The target is an effective hole mass of 1.94 mₑ for Zr2HfSiO8 (I-4), within 0.01 mₑ. To find the pressure that gives it, runs with WC in SIESTA were made. The crystal structures were relaxed with PBE before these calculations. Calculations can only be run at 0, 5, 10, 15 and 20 GPa.

The first run, at 0 GPa, gives 2.17 mₑ.
A value that is too high, from a first run at an extreme setting, leaves settings on one side only. Next in line was 5 GPa, which gave 2.08 mₑ.
From a linear estimate through the last two runs, the target lies at about 12.8 GPa. The closest setting, 15 GPa, gives 1.96 mₑ.
At 20 GPa, beyond the last setting in the same direction, the result is 1.90 mₑ.
Neither 15 GPa nor 20 GPa comes within the tolerance, although their results enclose 1.94 mₑ and no setting lies between them. Of the two, 15 GPa is closer, with 1.96 mₑ. Interpolating linearly gives about 16.7 GPa as the point where 1.94 mₑ would be reached.

All runs described above are listed below in the order in which they were made.

| pressure (GPa) | hole mass (mₑ) |
|---|---|
| 0 | 2.17 |
| 5 | 2.08 |
| 15 | 1.96 |
| 20 | 1.90 |